Target: a density of 8.551 g/cm³ for PtReTe2S2 (Imm2), within 0.030 g/cm³. The setting varied is biaxial strain in the (100) plane, and each run uses PBEsol in VASP. No settings other than -2, -1, 0, +1 and +2 % are available for calculation.

At 0 %, the first result is 8.401 g/cm³. Current value: too low. As stretching a crystal usually lowers its density, the search turns to -1 %, which returns 8.538 g/cm³. That is close enough to 8.551 g/cm³, and the search finishes here.